**A wanted bulk modulus among crystals of four elements: search notes**

I go through 12 crystals of four elements one by one, calculating the bulk modulus with PET-OMat-S+D3(BJ) in UPET 0.3.1, until one is within 2 GPa of 33 GPa.

The volume per atom of every candidate is known from earlier calculations. I list them here.

| candidate | structure | volume per atom (Å³) |
|---|---|---|
| Mg2SiSnN4 | Pc | 12.20 |
| CsRbK2Se6 | Cm | 32.42 |
| Al2Ga2InP5 | R3m | 21.22 |
| NaIn2AgSe4 | I-4 | 28.92 |
| Mg5Zn3Te2Se6 | P1 | 26.19 |
| InBSbP | R3m | 21.58 |
| In8Te4Se3S | P3m1 | 31.78 |
| Cd2Ge2AsP3 | C2 | 22.95 |
| Sb4Te4SeS | Pm | 29.44 |
| GeSnSe3S | P3m1 | 23.29 |
| In8Te2Se3S3 | P3m1 | 29.47 |
| AlGa2SbAs2 | P1 | 24.79 |

For crystals of four elements, earlier results suggest that the bulk modulus is mostly lower where the volume per atom is larger. I pick candidates on that basis. Run 1 is Mg5Zn3Te2Se6, giving 49 GPa. Above target, so I go to NaIn2AgSe4, with a larger volume per atom of 28.92 Å³, and get 39 GPa. A straight line through the last two results puts the target at a volume per atom of about 30.56 Å³. Of the candidates left, In8Te2Se3S3 is nearest (29.47 Å³), and it gives 29 GPa. That is below the target. I move to a smaller volume per atom and take Sb4Te4SeS (29.44 Å³), which gives 33 GPa. That is the one. I stop here.